### Picking out one of the crystals of space group Im-3 by its formation energy

Which of 14 crystals of space group Im-3 has a formation energy of −0.48 eV/atom, within 0.08 eV/atom? To find out, we calculate the formation energy with PBE in VASP 6.6.1, one candidate at a time. For each candidate, the volume per atom is known from previous calculations. These values are collected here.

<table>
<tr><th>candidate</th><th>volume per atom (Å³)</th></tr>
<tr><td>LuMn4P12</td><td>14.52</td></tr>
<tr><td>NaFe4As12</td><td>17.17</td></tr>
<tr><td>LaFe4Sb12</td><td>22.78</td></tr>
<tr><td>BaIn12Ni4</td><td>26.69</td></tr>
<tr><td>CaV4Cu3O12</td><td>9.83</td></tr>
<tr><td>Tb12Mn6Pb</td><td>24.73</td></tr>
<tr><td>HoMn4As12</td><td>17.84</td></tr>
<tr><td>DyMn4Sb12</td><td>23.80</td></tr>
<tr><td>CaTi4Cu3O12</td><td>10.38</td></tr>
<tr><td>Pr12Ni6Pb</td><td>27.56</td></tr>
<tr><td>NaFe4Sb12</td><td>22.93</td></tr>
<tr><td>BaCu3Ru4O12</td><td>10.74</td></tr>
<tr><td>BaFe4Sb12</td><td>23.26</td></tr>
<tr><td>ErFe4Sn12</td><td>23.81</td></tr>
</table>

Our choice was guided by earlier results for crystals of space group Im-3, which show that those with a larger volume per atom mostly also have a higher formation energy.

First we calculate LaFe4Sb12, which gives −0.23 eV/atom. This is too high, so we next take a crystal with a smaller volume per atom: HoMn4As12, whose volume per atom is 17.84 Å³. It gives −0.27 eV/atom. That is too high. The next candidate should have a smaller volume per atom, so we choose LuMn4P12, with 14.52 Å³, and obtain −0.46 eV/atom. So this is the crystal that was sought, and the search ends at this point.